**Target minimum direct gap for NaNO3 (R-3c): search over pressure**

This search targets a minimum direct gap of 3.934 eV, within 0.005 eV, for NaNO3 (R-3c), varying the pressure. All runs use r2SCAN in VASP 6.6.1. Runs can be performed at 0, 2.5, 5 and 7.5 GPa, and at no other setting.

The first run, at 0 GPa, gives 3.849 eV.

The first run used the extreme setting at one end of the available range, and its value was already too low. Only settings on one side of it could therefore raise the value, and the next run used 2.5 GPa, which gave 3.892 eV.

Linear estimation from the last two runs places the target near 4.9 GPa. The closest available setting, 5 GPa, gives 3.924 eV.

The result approached the target without reaching it. The next run, at 7.5 GPa, continues in that direction and gives 3.947 eV.

The search ends without a match. The settings 5 GPa and 7.5 GPa are adjacent, and their results bracket the target of 3.934 eV, yet both fall outside the tolerance. The closest result, 3.924 eV, belongs to 5 GPa. A straight line between the two results meets the target at approximately 6.1 GPa.